Calculations with PBE in VASP are used to find, among 11 films with (100) faces, one with a minimum direct gap of 0.990 eV within 0.100 eV. Each calculation treats a single candidate. Earlier calculations provide the mean nearest-neighbour distance for all candidates. These values are collected below.

```
candidate         crystal structure    film  mean nearest-neighbour distance (Å)
ZrTiO4(100)                   I-4m2   3.9 Å                                1.912
MgZnF4(100)                    Cmmm  13.4 Å                                1.998
GaIn4As3P2(100)                Imm2   4.2 Å                                2.522
AlGa2Sb2As(100)                Imm2   4.3 Å                                2.548
Al3Ga2InSb6(100)                 C2  20.0 Å                                2.699
Ga5AsP4(100)                   Imm2   5.9 Å                                2.374
LaLuO3(100)                  P2_1/m  11.9 Å                                2.241
Al3As2P(100)                  I-4m2   8.0 Å                                2.407
GaInP2(100)                  Pmn2_1   6.1 Å                                2.405
GeO2(100)                    rutile   9.0 Å                                1.872
ZrO2(100)                  P4_2/mnm   9.8 Å                                2.020
```

Earlier results for films with (100) faces show that those with a larger mean nearest-neighbour distance mostly have a smaller minimum direct gap. This guides the choice of the next candidate.

Al3As2P(100) is calculated first and gives 1.658 eV. Since the value is too high, the search moves to a larger mean nearest-neighbour distance and takes GaIn4As3P2(100) (2.522 Å), which yields 1.291 eV. A linear estimate from the last two results puts the target near a mean nearest-neighbour distance of 2.616 Å. The closest remaining candidate is AlGa2Sb2As(100), with 2.548 Å, which yields 0.811 eV. No match was found. The mean nearest-neighbour distance of the wanted crystal should fall between 2.522 Å and 2.548 Å, judging by the results so far and the guiding rule, and no candidate left untried lies in that interval. Among the crystals computed in three runs, AlGa2Sb2As(100) came closest, with 0.811 eV.